The question for this entry: at which biaxial strain in the (0001) plane does the minimum optical phonon frequency of SnS2 (CdI2 type) reach 206 cm⁻¹, within 1 cm⁻¹? We answer it with PBE+D3(BJ) calculations in VASP. Only -1.6, -0.8, 0, +0.8 and +1.6 % are available as settings for a run.

Starting point: 0 %, which gives 200 cm⁻¹.

Below target. To learn which way the value moves, we run at +1.6 % as well and obtain 194 cm⁻¹.

A linear estimate from the last two runs points to about -1.60 %. We run at the closest available setting, -1.6 %, and get 206 cm⁻¹.

That is close enough to 206 cm⁻¹ to count, so the search ends after three runs.

All runs from the steps above are gathered here in order of execution.

| strain (%) | min. optical phonon at Γ (cm⁻¹) |
|---|---|
| 0 | 200 |
| 1.6 | 194 |
| -1.6 | 206 |